Find the share of Te replaced by Se for which the formation energy of Bi2Sb2Te5S (Pm) equals -0.25 eV/atom, within 0.01 eV/atom. The calculations use PBE+D3(BJ) and run in VASP. Only the following settings can be computed: 0, 40, 60, 80 and 100 %.

The first run is at 0 %. It gives -0.19 eV/atom.
Since the first run sits at the end of the range and gives a value that is too high, only one direction is open. We try 40 %. This gives -0.25 eV/atom.
This meets the target of -0.25 eV/atom within the tolerance. The search took two runs.